# Finding a target volume per atom among crystals of space group Pnma

We are looking for a crystal among 10 crystals of space group Pnma whose volume per atom is 24.61 Å³, give or take 0.50 Å³. Each candidate is calculated separately with LDA in CP2K 2026.2. The table below lists the mean atomic mass of each candidate, which is already known.

```
candidate  mean atomic mass (u)
TiSe                       63.4
MnAs                       64.9
FeSe                       67.4
BiSeBr                    122.6
ZrTe                      109.4
ZrGe                       81.9
BiF3                       66.5
ZrSi                       59.7
ZrPb                      149.2
FeP                        43.4
```

Among crystals of space group Pnma, a higher mean atomic mass mostly goes with a larger volume per atom, according to earlier results. That helps us decide which candidate to try.

1. Our first candidate, ZrGe, gives a volume per atom of 17.87 Å³.
2. Since the result is too low, the next candidate should have a higher mean atomic mass. We take BiSeBr (122.6 u) and get 28.36 Å³.
3. The last two results give a linear estimate of about 108.1 u for the mean atomic mass. Of the crystals still left, ZrTe is closest at 109.4 u. Its result is 23.50 Å³.

After three runs, the search ends without a match. Going by the results so far and the rule we used to choose candidates, the crystal we want should have a mean atomic mass between 109.4 u and 122.6 u, but none of the untried candidates falls in that range. The closest result was the one for ZrTe, at 23.50 Å³.